The question is which of 8 crystals that contain phosphorus has a density of states near the Fermi level of 0.412 states/eV per atom, within 0.010 states/eV per atom. The density of states near the Fermi level is calculated with r2SCAN+rVV10 in VASP, one candidate at a time. Before these calculations, the geometries were relaxed with r2SCAN+D3(BJ). For all candidates, the mean atomic mass is available beforehand:

```
candidate  structure  mean atomic mass (u)
GaB3P2N2          Cm                  24.0
VP2S6             R3                  33.9
WP2           I4/mmm                  81.9
InB3PN3         P3m1                  27.5
AlB3P2N2          Cm                  18.7
InB2PN2         P3m1                  32.6
InB3P2N2          Cm                  29.7
SiGeP2Cl2       Pmm2                  38.9
```

Earlier results for crystals that contain phosphorus show that those with a higher mean atomic mass mostly have a higher density of states near the Fermi level, and this guides the choice of candidates.

The search opens with AlB3P2N2, at 0.161 states/eV per atom. The value is too low, which points to a higher mean atomic mass. The next candidate, WP2 at 81.9 u, gives 0.507 states/eV per atom. A value that is too high calls for a lower mean atomic mass, so SiGeP2Cl2, whose mean atomic mass is 38.9 u, is calculated next, giving 0.312 states/eV per atom. After three runs, the search stops short of its aim. The accumulated results and the guiding rule place the mean atomic mass of the wanted crystal between 38.9 u and 81.9 u. None of the remaining candidates lies in that interval, and the nearest value obtained was 0.507 states/eV per atom, for WP2.